Using the unnamed code at the PBEsol level, we search for the share of I replaced by Br at which the maximum atomic spin moment of CrI3 (single layer) equals 2.895 μB within 0.007 μB. Runs could be performed exclusively at 0, 16.7, 66.7, 83.3 and 100 %, and no intermediate settings were considered.

An initial calculation at 100 % yields 2.742 μB. A result that is too low at the outermost setting leaves only one direction open. The subsequent run therefore used 83.3 %, for which the value was 2.751 μB. The direction was right but the step too small. A run at 66.7 %, further along, gives 2.768 μB. The result approached the target without attaining it, and the next setting, 0 %, lies further on. It returns 2.892 μB. The value thus meets the target of 2.895 μB within the stated tolerance, and the search ends here after four runs.

All runs described above are collected in the table below, in chronological order.

| share replaced (%) | max. spin moment of an atom (μB) |
|---|---|
| 100 | 2.742 |
| 83.3 | 2.751 |
| 66.7 | 2.768 |
| 0 | 2.892 |